# Finding the strain along [010] under uniaxial stress at which MgSiAs2O8 (Amm2) reaches a target band gap

The task is to bring the band gap of MgSiAs2O8 (Amm2) to 2.028 eV, within 0.009 eV, by changing the strain along [010] under uniaxial stress. Each run is a PBEsol calculation in GPAW. The crystal structures were relaxed beforehand with r2SCAN. The available settings are -2, -1, 0, +1 and +2 %. Runs at any other setting are not possible.

We start at 0 %. The result is 2.066 eV.

Too high. With only one point, the direction is unclear. A run at -2 % gives 2.153 eV.

The linear estimate from the last two runs is about +0.9 %. The closest setting we can use is +1 %. There the result is 2.024 eV.

The value matches 2.028 eV within the tolerance, and no further run is needed.